### Finding the biaxial strain in the (001) plane that gives GeSnTeSe (Pm) a wanted band gap

The aim is to find the biaxial strain in the (001) plane at which GeSnTeSe (Pm) has a band gap of 0.80 eV, to within 0.03 eV. Runs are made with r2SCAN+rVV10 in VASP. Only the following settings can be run: -3, -1.5, 0, +1.5 and +3 %.

Starting at +3 %, the value comes out as 0.88 eV. First run: extreme setting, value too high. Only the settings on one side remain, so 0 % comes next. Result: 0.61 eV. From the last two results, a straight line meets the target at roughly +2.1 %. The run at +1.5 %, the closest available, gives 0.81 eV. With this, the target 0.80 eV is met within the tolerance. The search is complete.